The share of S replaced by Se at which the maximum zone-centre vibration frequency of NbCu3S4 (P-43m) equals 420 cm⁻¹ within 2 cm⁻¹ is sought. Calculations are carried out with PBE in the unnamed plane-wave code. No setting other than 0, 25, 50, 75 and 100 % can be used in a run.

Starting at 100 %, the first result is 305 cm⁻¹. The first run was made at the extreme setting of the range, and the value obtained there was too low. Only settings on one side remain, so 75 % is run next. It gives 404 cm⁻¹. The direction of the last step was correct, but its size was too small. A further step to 50 % gives 410 cm⁻¹. From a linear estimate based on the last two results, the target is expected near 8 %. The closest setting that can be used is 0 %, where 420 cm⁻¹ is obtained. The target is thereby met within the tolerance, so no further runs are made.